This section asks one question. What strain along [1-100] under uniaxial stress gives Si3N4 (P6_3/m) a mean nearest-neighbour distance of 1.733 Å, within 0.001 Å? Runs with PBEsol in VASP settle it. The calculations can be done at -2.4, -1.2, 0, +1.2 and +2.4 % only.

We start at 0 %. The result is 1.737 Å.

A value that is too high calls for a change of setting. Since stretching a crystal usually moves its atoms apart, the change went toward -1.2 %. This gave 1.733 Å. This is within the tolerance, and the search ends.